This search targets a maximum gap near the Fermi level of 3.58 eV (within 0.06 eV) for Al5GaN6 (Cm) by varying the share of N replaced by O. All runs use PBE in VASP. I could only run calculations at 0, 5.56, 8.33 and 16.67 %, so the answer is restricted to these settings.

I start at 5.56 % and obtain 3.25 eV.

Since the result is too low and one run does not indicate the direction, I add a run at 16.67 %, which gives 2.44 eV.

Following a straight line through the last two runs, the target should lie near 1.0 %. The nearest available setting, 0 %, gives 3.58 eV.

I reach the target at 0 % with 3.58 eV, after three runs in total.